## A search through crystals of three elements for a specific effective hole mass

We have 10 crystals of three elements and want the one whose effective hole mass is 1.8 mₑ, give or take 0.1 mₑ. Each candidate is calculated separately with rev-vdW-DF2 in VASP. The crystal structures were relaxed beforehand with PBEsol, not with the method used for these values.

The minimum direct gap of every candidate is available from previous calculations, listed below.

```
candidate  structure  minimum direct gap (eV)
NbVO5             Cm                     1.94
Si3Ge3N8          Pm                     3.20
KAsO2           R-3m                     1.79
YNbO4           C2/c                     3.77
KBiO2           R-3m                     1.73
ScInN2          Pmmn                     1.96
Ga2CS            R3m                     1.09
ZnPbSe2          R3m                     1.35
Ga3AlAs4       I-42m                     0.66
ZnPbTe2          R3m                     1.44
```

Among crystals of three elements, a larger minimum direct gap has mostly gone together with a larger effective hole mass in earlier results, and we can use that to pick candidates.

1. For ZnPbTe2, the first one tried, the effective hole mass is 0.4 mₑ.
2. That is too low, so the next candidate should have a larger minimum direct gap: Si3Ge3N8, with 3.20 eV. It gives 1.2 mₑ.
3. Too low. A larger minimum direct gap should help, so YNbO4 is next, with a minimum direct gap of 3.77 eV, and it gives 1.8 mₑ.

So this crystal is the one, found after three runs.